### Searching over the biaxial strain in its plane to reach a target maximum zone-centre phonon frequency without LO shift for TaS2 (single layer)

Our goal was a maximum zone-centre phonon frequency without LO shift of 393.47 cm⁻¹, within 0.50 cm⁻¹, for TaS2 (single layer). The question was which biaxial strain in its plane gave this, and we found out by calculation with r2SCAN in the unnamed code. We could only run calculations at 0, +1, +2 and +4 %, so we limited the search to these settings.

At +1 %, the first calculation gave 395.94 cm⁻¹. The value was above the target, but a single run did not show the direction to move in. We tried +2 % next and got 393.41 cm⁻¹. Since this was close enough to the target of 393.47 cm⁻¹, no further runs were needed.